The task is to find a maximum zone-centre phonon frequency without LO shift of 274.8 cm⁻¹, within 10.0 cm⁻¹, among 10 crystals that contain copper. Candidates are calculated one at a time using PET-OMAD-S in UPET 0.3.1.

We start from the mean atomic mass of each candidate, already available and shown below.

| candidate | structure | mean atomic mass (u) |
|---|---|---|
| ZrCu2N2 | P-3m1 | 49.27 |
| Cu3Au4PdSn4 | C2/m | 129.98 |
| GaCuSe2 | I-42d | 72.80 |
| Sr2CuO3 | Immm | 47.80 |
| Ga2CuIr | Heusler | 98.80 |
| LuInCu2 | Heusler | 104.22 |
| HfCu2HgSeS3 | Cm | 85.17 |
| CuAu | P4/mmm | 130.26 |
| TaCuW2 | F-43m | 153.04 |
| Al3Cu3Ir2 | P3m1 | 82.00 |

In earlier results for crystals that contain copper, the mean atomic mass and the maximum zone-centre phonon frequency without LO shift mostly moved in opposite directions, with a higher mean atomic mass matching a lower maximum zone-centre phonon frequency without LO shift. This informs which candidate comes next.

The first candidate is ZrCu2N2, and its maximum zone-centre phonon frequency without LO shift comes out as 478.3 cm⁻¹. Too high. The next choice is LuInCu2, whose mean atomic mass of 104.22 u is higher, and its result is 153.0 cm⁻¹. The straight line through the last two results reaches the target at a mean atomic mass of about 83.65 u. Next is HfCu2HgSeS3, whose mean atomic mass of 85.17 u is nearest, and the result is 359.3 cm⁻¹. A straight line through the last two results puts the target at a mean atomic mass of about 92.97 u. Of the remaining candidates, Ga2CuIr comes nearest (98.80 u), and it gives 183.6 cm⁻¹. Status: no match found. The rule guiding the search, together with the results so far, puts the required mean atomic mass between 85.17 u and 98.80 u. None of the candidates not yet computed lies there. Closest result: HfCu2HgSeS3, with 359.3 cm⁻¹.